Lattice parameter a of Ir (fcc) as a function of pressure

For Ir (fcc), the pressure that gives a lattice parameter a of 3.841 Å within 0.003 Å is determined with PBE, using CP2K. Runs are restricted to 0, 5, 10 and 20 GPa.

The search is started at 0 GPa, where 3.860 Å is obtained. The value obtained so far is too high. Since pressure usually shortens the lattice parameters, 5 GPa was run next, and 3.843 Å was obtained. The tolerance is met, and the search is concluded after two runs.